### Screening films with (010) faces for a target ionisation energy

Target: an ionisation energy of 5.07 eV, within 0.10 eV, among 15 films with (010) faces. Each candidate is calculated in turn using PBE in VASP 6.6.1. The band gap of each candidate, from earlier calculations, is listed below.

| candidate | crystal structure | film | band gap (eV) |
|---|---|---|---|
| BiSeI(010) | Pnma | 6.3 Å | 1.5 |
| Al4As3F3(010) | Cm | 5.9 Å | 1.2 |
| GeSnO4(010) | P2_1/c | 5.0 Å | 1.3 |
| GeO2(010) | Pbcn | 5.4 Å | 1.5 |
| Ga2In3As2P3(010) | Cm | 6.2 Å | 0.6 |
| HfVSi4(010) | Amm2 | 7.1 Å | 0.0 |
| Zn3CdHg2Se6(010) | Cm | 6.3 Å | 1.3 |
| AlIn3P4(010) | Cm | 4.1 Å | 2.0 |
| Al6SbAs4P(010) | Cm | 18.4 Å | 0.8 |
| Ba2PdO3(010) | Immm | 8.3 Å | 0.2 |
| MgZn2CdO4(010) | Cm | 6.8 Å | 1.4 |
| TiGeO4(010) | Cmmm | 9.8 Å | 0.7 |
| Ga4TeSe5(010) | – | 12 Å, Te at the surface | 1.2 |
| Al2O3(010) | Pnnm | 14.6 Å | 3.2 |
| Ga2S3(010) | Cc | 13.1 Å | 1.7 |

Earlier results suggest that, within films with (010) faces, the ionisation energy is mostly higher where the band gap is larger. This informs the next choice.

Candidate one is Zn3CdHg2Se6(010): 5.66 eV. That is too high. The next candidate has a smaller band gap: Al6SbAs4P(010) (0.8 eV), which gives 5.16 eV. Close enough to 5.07 eV, so this crystal is the one looked for.